Using CP2K 2026.2 with revPBE+D3(BJ), a series of runs is made to locate the share of In replaced by Ga at which the volume per atom of InAs (zinc blende) matches 26.879 Å³ to within 0.300 Å³. The available runs are restricted to 0, 25, 50, 75 and 100 %.

Run one is made at 50 % and gives 25.361 Å³. Too low so far. A second run, needed to establish the direction, is made at 100 % and returns 22.600 Å³. A straight line through the last two runs reaches the target at about 23 %. The nearest available setting is 25 %, which gives 26.782 Å³. With this the target of 26.879 Å³ is met to within tolerance, and no further runs are needed.

The table below gives each of the runs described above, in the order in which they were completed.

<table>
<tr><th>share replaced (%)</th><th>volume per atom (Å³)</th></tr>
<tr><td>50</td><td>25.361</td></tr>
<tr><td>100</td><td>22.600</td></tr>
<tr><td>25</td><td>26.782</td></tr>
</table>